# Target density of states near the Fermi level of NiAg2O2 (R-3m): search over share of O replaced by N

Calculations with PBEsol in the unnamed code were used to determine the share of O replaced by N at which the density of states near the Fermi level of NiAg2O2 (R-3m) reaches 0.473 states/eV per atom, within 0.002 states/eV per atom. No settings other than 0, 7.14, 12.5 and 25 % were considered in the calculations.

The search is started at 25 %, where 0.339 states/eV per atom is obtained. The extreme setting used first gave too low a value. Consequently, only the settings on one side were left to be tried, and the run with 12.5 % followed, yielding 0.407 states/eV per atom. The last two runs, joined by a straight line, place the target at about 0.4 %. At 0 %, the nearest setting available, 0.480 states/eV per atom is obtained. The results at 0 % and 12.5 % bracket the target. A run at 7.14 %, in between, gives 0.474 states/eV per atom. The deviation from the target is within the tolerance. The search was therefore closed. From an interpolation between the runs, exactly 0.473 states/eV per atom is expected at about 7.22 %.

In the table below, the runs described above are given in chronological order.

| share replaced (%) | DOS within 0.4 eV of the Fermi level (states/eV per atom) |
|---|---|
| 25 | 0.339 |
| 12.5 | 0.407 |
| 0 | 0.480 |
| 7.14 | 0.474 |